At which share of S replaced by Se does the volume per atom of Bi2S3 (R-3m) come to 25.5 Å³, to within 0.1 Å³? This is answered here by PET-OMat-S+D3(BJ) calculations using UPET 0.3.1. The available settings are restricted to 0, 33.3, 66.7, 83.3 and 100 %.

At 83.3 %, a value of 27.9 Å³ is obtained. This is too high. Since one run does not show which direction to take, a second run is made at 66.7 %, giving 27.5 Å³. The direction is correct, but a larger step is needed. At 33.3 %, a value of 26.5 Å³ is found. The last step went in the right direction but not far enough, so 0 % is tried next. It gives 25.5 Å³. The target of 25.5 Å³ is thus reached within the tolerance, and the search ends here.

All runs are summarised in the following table, in chronological order.

```
share replaced (%)  volume per atom (Å³)
83.3                                27.9
66.7                                27.5
33.3                                26.5
0                                   25.5
```